The aim is to identify, among 14 crystals that contain gallium, one with a maximum zone-centre phonon frequency without LO shift of 712 cm⁻¹ within 20 cm⁻¹, and to this end the candidates are calculated one at a time with PET-MAD-S 1.6 in UPET. For each of the candidates, the bulk modulus is known from previous calculations, as summarised in the table that follows.

| candidate | bulk modulus (GPa) |
|---|---|
| VGaPb2O6 (P4/mmm) | 170.92 |
| Ga4SbAs2P (R3m) | 62.17 |
| Ga5BP6 (Cm) | 88.52 |
| HfGaN2F (P-6m2) | 186.75 |
| Al3Ga3Cd2 (P-4m2) | 67.26 |
| Al2GaIn2N5 (R3m) | 172.13 |
| GaCu6Sn (Pmm2) | 117.89 |
| AlGa2In3N6 (Cm) | 165.08 |
| YSc4GaN6 (Cmmm) | 185.48 |
| GaIn4Sb3N2 (Imm2) | 66.32 |
| Al5Ga2InAs6N2 (Pm) | 80.82 |
| Ga5Sb4As (I-4m2) | 51.82 |
| SrZn2Ga2 (Imm2) | 55.73 |
| GaP (wurtzite) | 79.65 |

Among crystals that contain gallium, a higher bulk modulus has mostly gone together with a higher maximum zone-centre phonon frequency without LO shift in earlier results, which provides a guide for the search.

For the first candidate, Ga4SbAs2P, the result is 353 cm⁻¹. This falls short of the target, and the search therefore turns to a crystal with a higher bulk modulus, namely AlGa2In3N6 (165.08 GPa). Its result is 712 cm⁻¹. With this result, the crystal in question is identified as the one that was sought, after two runs in total.